The aim is to find the biaxial strain in the (0001) plane at which the strain normal to the plane of VOF (R-3) reaches -0.78 %, within 0.09 %. Calculations with MACE-MPA-0+D3(BJ) in MACE answer this. Calculations could be carried out at -1.6, -0.8, +0.8 and +1.6 % and at no other settings.

The starting point is -1.6 %. It gives 1.02 %.
The value obtained so far is too high. Since a crystal that is stretched in a plane usually gets thinner across it, the search moves to +0.8 %. This run gives -0.48 %.
Fitting a straight line to the last two runs points to about +1.28 %. We take +1.6 % as the nearest option. The result is -0.94 %.
The settings +0.8 % and +1.6 % are neighbours, and their results bracket the target of -0.78 %. Both results miss the tolerance. The closest result, -0.94 %, comes from +1.6 %. Interpolating linearly between the two gives an estimate of about +1.32 %.